## Mean nearest-neighbour distance of TiRu (CsCl type) as a function of pressure

For TiRu (CsCl type), the question is which pressure gives a mean nearest-neighbour distance of 2.620 Å within 0.002 Å. Each run is a PBEsol calculation in VASP. The entries for this crystal cover 0, 2.5, 5, 7.5 and 10 GPa and no other settings.

Starting at 0 GPa, the run gives 2.637 Å. The value so far is too high. Since pressure usually brings the atoms closer together, the next run uses 2.5 GPa, which gives 2.627 Å. A straight line through the last two runs reaches the target at about 4.2 GPa. The nearest available setting, 5 GPa, gives 2.619 Å. This satisfies the tolerance. No more settings are tried.